## A crystal with a given mean nearest-neighbour distance among crystals of space group Pmm2

Which of 14 crystals of space group Pmm2 has a mean nearest-neighbour distance of 2.49 Å, within 0.02 Å? The mean nearest-neighbour distance is calculated with HSE06 in VASP, one candidate at a time. The following table gives the known mean atomic mass for every candidate.

```
candidate,mean atomic mass (u)
Al3InAs4,61.9
Na4P3C4N,20.6
Mg2ScCuS4,35.7
Si7Ge,33.7
AlGaAsP,50.7
AlGaTeS2,57.7
Na2PC2N,19.2
Al3InP4,40.0
Si7C,26.1
Al5Sb3Te3,80.3
Si7Sn,39.4
SiGe2Sn,73.0
GaBAsP,46.6
Al3InN4,31.5
```

For crystals of space group Pmm2, earlier results link mean atomic mass and mean nearest-neighbour distance: where the mean atomic mass is higher, the mean nearest-neighbour distance is mostly larger. This trend guides the choice. Starting with Si7C, the mean nearest-neighbour distance comes out as 2.13 Å. Too low, so we move to a higher mean atomic mass. For AlGaAsP, with 50.7 u, the result is 2.40 Å. The linear estimate from the last two results places the target near a mean atomic mass of 58.9 u. The closest candidate left is AlGaTeS2 (57.7 u), which yields 2.34 Å. The step to AlGaTeS2 went the wrong way, contrary to the rule of thumb. The mean atomic mass is only part of the picture. Since the result lies below the target, a crystal with a higher mean atomic mass is taken next: Al3InAs4, at 61.9 u, which gives 2.48 Å. That meets the tolerance. The search ends here after four runs.